# Finding the biaxial strain in the (11-20) plane that gives SiC (wurtzite) the wanted mean nearest-neighbour distance

At what biaxial strain in the (11-20) plane does the mean nearest-neighbour distance of SiC (wurtzite) come to 1.8880 Å, to within 0.0008 Å? I looked for it with r2SCAN-L, run in VASP. The runs are limited to 0, +0.8, +1.6 and +2.4 %.

The first run, at 0 %, gives 1.8827 Å. Right now the value is too low. Since stretching a crystal usually moves its atoms apart, I moved to +1.6 %. The value there is 1.8930 Å. A straight line through the last two runs reaches the target at about +0.82 %. The nearest available setting is +0.8 %, which gives 1.8879 Å. That is close enough to the target of 1.8880 Å, and I stopped there.